# Mean nearest-neighbour distance of Cu (fcc) as a function of strain along [111] under uniaxial stress

Calculations with PBE in SIESTA were used to determine the strain along [111] under uniaxial stress at which the mean nearest-neighbour distance of Cu (fcc) reaches 2.5526 Å, within 0.0008 Å. No settings other than 0, +1, +2 and +3 % were considered in the calculations.

A first run is made at 0 %. It gives 2.5588 Å. A value that was too high was obtained in the first run, which used one of the two extreme settings. The remaining candidates all lay on one side, and +1 % was taken next. The result was 2.5522 Å. The deviation from the target is within the tolerance. The search was therefore closed.